We want the band gap of Al5InP6 (C222) to be 2.25 eV, give or take 0.01 eV. The setting we change is the biaxial strain in the (001) plane. Each run is an HSE06@PBE calculation in GPAW. The structures used here come from an earlier relaxation with r2SCAN. The calculations can be done at -2.25, -1.5, -0.75 and 0 %. No other settings are available.

At 0 %, the first run gives 2.32 eV.

The first run sat at one end of the settings, and the value was too high. There is nowhere to go but the other way. So the next run uses -0.75 %, which gives 2.25 eV.

This is close enough to the target of 2.25 eV, and we stop after two runs.